**The strain along [100] under uniaxial stress that gives Ti2NbN3 (Immm) a chosen transverse strain**

This entry records a search for the strain along [100] under uniaxial stress at which Ti2NbN3 (Immm) attains a transverse strain of −0.21 % to within 0.04 %, using PET-OMat-S in UPET 0.3.1. For this question the available runs cover -1.5, -0.75, +0.75 and +1.5 % only.

The first run, at −0.75 %, gives 0.23 %.

So far the result is too high. It is known that a crystal that is stretched in one direction usually shrinks across it, so +0.75 % is the natural next step, and it gives −0.22 %.

The result lies within the allowed deviation from the target, so the search ends after two runs.

Between the runs, the value should pass through exactly −0.21 % at about +0.717 %.